Target: a density of 11.390 g/cm³ ± 0.009 g/cm³ for HfTaVC3 (P-3m1). Parameter varied: strain along [0001] under uniaxial stress. Method: PET-OMat-S, UPET. Calculations can be carried out at the following settings only: -1.6, -0.8, 0, +0.8 and +1.6 %.

The first run is made at 0 % and gives 11.338 g/cm³.
The current result is too low. It is known that stretching a crystal usually lowers its density, so the search moves to −0.8 %, where the value is 11.385 g/cm³.
This is within the tolerance, and the search ends.